### Screening crystals that contain zinc for a target minimum direct gap

I want to find, among 16 crystals that contain zinc, one with a minimum direct gap of 2.96 eV, within 0.09 eV. I compute the candidates one after another with PBEsol+D3(BJ) in GPAW.

Known values of the formation energy, from earlier calculations, for each candidate:

| candidate | structure | formation energy (eV/atom) |
|---|---|---|
| ZnTe | P6_422 | -0.228 |
| Zn2SeS | P-4m2 | -0.733 |
| ZnGa2S4 | P-42m | -0.835 |
| Zn3BeTe4 | P3m1 | -0.292 |
| Zn3BeS4 | P3m1 | -0.917 |
| ZnCd3TeSe3 | P3m1 | -0.441 |
| ZnHgS2 | P-4m2 | -0.557 |
| ZnSiN2 | R3m | -0.642 |
| Zn4TeSe3 | P-43m | -0.516 |
| Zn2SeS | P3m1 | -0.728 |
| Li2ZnGeO4 | C2/m | -1.914 |
| Zn3BeSe4 | P3m1 | -0.612 |
| MgZnF4 | Cmmm | -2.903 |
| Zn4TeSe2S | P3m1 | -0.561 |
| Zn2SeS | R3m | -0.730 |
| ZnAlAsSe | R3m | -0.481 |

Guide for the search: among crystals that contain zinc, earlier results show that a higher formation energy mostly comes with a smaller minimum direct gap. For the first candidate, ZnCd3TeSe3, the result is 0.58 eV. The value is below the target. I move to Li2ZnGeO4, whose formation energy is lower (-1.914 eV/atom), and obtain 2.91 eV. With this crystal the target is met, and I end the search after two runs.